We have 13 films that contain sulfur, and we want to find one with an ionisation energy of 4.767 eV, within 0.060 eV. The ionisation energy is calculated with PBE in VASP 6.6.1, one candidate at a time.

Here are the candidates together with their mean nearest-neighbour distances, taken from earlier calculations.

```
candidate          crystal structure                   film  mean nearest-neighbour distance (Å)
MgZn4SeS4(11-20)                 R3m                  7.8 Å                                 2.33
Zn3Cd2TeS4(11-20)                R3m                  4.1 Å                                 2.35
Si5S2O8(001)                       –  9 Å, S at the surface                                 1.67
Zn3Cd2SeS4(11-20)                R3m                  8.0 Å                                 2.38
ZnCdSeS(11-20)                  P3m1                  6.1 Å                                 2.41
MgZn4S5(11-20)                   R3m                  7.8 Å                                 2.31
RuGeS(100)                    Pmn2_1                  5.9 Å                                 2.34
MgHg4S5(11-20)                   R3m                  8.4 Å                                 2.48
SnS2(001)                      Fd-3m                  5.3 Å                                 2.50
MgZnSeS(11-20)                  P3m1                  8.1 Å                                 2.38
Pb6Se5S(010)                    C2/m                 13.1 Å                                 2.88
Be2Cd2TeS3(11-20)               P3m1                  3.9 Å                                 2.23
NaYS2(11-20)                    R-3m                  4.0 Å                                 2.61
```

Earlier calculations on films that contain sulfur show a trend that guides our choice: crystals of this kind with a larger mean nearest-neighbour distance mostly have a lower ionisation energy.

The first candidate is Zn3Cd2TeS4(11-20). Its ionisation energy comes out as 5.964 eV. The result is above the target. Moving to a larger mean nearest-neighbour distance leads to Pb6Se5S(010), whose mean nearest-neighbour distance is 2.88 Å. The calculation gives 4.735 eV. This falls within the tolerance, so the search is complete after two runs, and this crystal is our answer.